I want to find the pressure at which AlInSbP (Pmm2) has a lattice parameter b of 4.2681 Å, within 0.0020 Å. For this, I run r2SCAN calculations in VASP. The set of settings I can compute is fixed to 0, 0.5, 1 and 2 GPa, and no other setting can be checked.

My first calculation is at 1 GPa, with a result of 4.2637 Å.

The result so far is too low. Since pressure usually shortens the lattice parameters, I move to 0 GPa, which gives 4.2854 Å.

The results at 0 GPa and 1 GPa bracket the target. Next I take 0.5 GPa, between the two, with a result of 4.2743 Å.

The search ends without a match. Neighbouring settings 0.5 GPa and 1 GPa bracket the target of 4.2681 Å, yet both results stay outside the tolerance. I record 1 GPa as the closest, with 4.2637 Å, and note that linear interpolation puts the target at about 0.79 GPa.